**Finding the biaxial strain in its plane that gives W2Se3S (single layer) a target film height**

Target: a film height of 3.357 Å ± 0.005 Å for W2Se3S (single layer). The setting varied is biaxial strain in its plane, and each run is a PET-OMAD-S calculation in UPET 0.3.1. The available settings are limited to 0, +1.2, +2.4 and +4.8 %.

A first calculation at 0 % returns 3.393 Å. The first run used a setting at one end of the available range, and its value was too high. Only settings on one side therefore remain, and the next is +2.4 %, which gives 3.340 Å. From a linear estimate the target should lie at roughly +1.6 %. The run is made at +1.2 %, the closest available setting, and returns 3.366 Å. The search closes with no setting found. +1.2 % gives the closest result, 3.366 Å, and is one of the two neighbouring settings +1.2 % and +2.4 % whose results bracket 3.357 Å. Joining those results with a straight line gives about +1.6 % for the target.